Among 8 crystals that contain lead, we look for one with a band gap of 2.73 eV, within 0.10 eV. The band gap is calculated with sX-LDA in VASP 6.6.1 for one candidate after another. The atomic positions and cell shapes come from an earlier relaxation with r2SCAN.

For every candidate the mean atomic mass is known beforehand, and we list it below.

\begin{tabular}{lrr}
\hline
candidate & structure & mean atomic mass (u) \\
\hline
Si2SnPbO8 & Cmmm & 42.5 \\
SiSnPb2P4 & I-4 & 85.6 \\
SiPb6O8 & F-43m & 93.3 \\
TiPbSe3 & cubic perovskite & 98.4 \\
SiSnPb2As4 & I-4 & 107.6 \\
Pb2SO5 & C2/m & 65.8 \\
PbTiO3 & cubic perovskite & 60.6 \\
ZrPbPI & R3m & 114.1 \\
\hline
\end{tabular}

For crystals that contain lead, earlier results suggest that mean atomic mass and band gap mostly move in opposite directions. A candidate with a higher mean atomic mass is therefore likely to have a smaller band gap, and we choose accordingly.

The first candidate is TiPbSe3, and its band gap comes out as 0.00 eV.

The value lies below the target. Moving to a lower mean atomic mass, we calculate PbTiO3, whose mean atomic mass is 60.6 u, and get 2.67 eV.

This value is within the tolerance, so this crystal is the one we wanted.